Task: find the biaxial strain in its plane that gave Sb2TeSe2 (single layer) a film height of 7.00 Å, to within 0.01 Å. The calculations were done with LDA in CP2K 2026.2. Runs could be carried out only at -1.5, 0, +1.5 and +3 %, so the search was restricted to these settings.

The first run, at 0 %, gave 6.90 Å. Too low, but one run alone did not reveal which way to move. A run at -1.5 % followed and gave 7.00 Å. At -1.5 %, the value of 7.00 Å met the target, and two runs had been needed in all.